## Which pressure gives TaMoTe2S2 (P3m1) the wanted mean nearest-neighbour distance

This search sought the pressure giving TaMoTe2S2 (P3m1) a mean nearest-neighbour distance of 2.534 Å, within 0.001 Å. All runs used PBE+D3(BJ) with GPAW 26.7.0. Runs were possible only at 0, 1, 2 and 3 GPa.

The first run, at 0 GPa, gave 2.544 Å.
The value so far was too high. Since pressure usually brings the atoms closer together, the next run used 1 GPa, which gave 2.540 Å.
The direction was right, the step too small. The next run, at 2 GPa, gave 2.535 Å.
As this lay within the tolerance, the search stopped here, having used three runs.